Sought is the strain along [1-100] under uniaxial stress at which CdSnS2 (R3m) has a volume per atom of 26.96 Å³, within 0.01 Å³. Calculations with r2SCAN+rVV10 in VASP are used. Only -1.5, -0.75, 0, +0.75 and +1.5 % are supported as settings for new runs.

At +1.5 %, a value of 27.18 Å³ is obtained.

It is known that stretching a crystal usually gives it more volume. With the current value too high, 0 % was therefore chosen next, and 27.08 Å³ was obtained.

A straight line through the last two runs reaches the target at about -1.80 %. The nearest available setting is -1.5 %, which gives 26.96 Å³.

This is within the tolerance, and the search ends.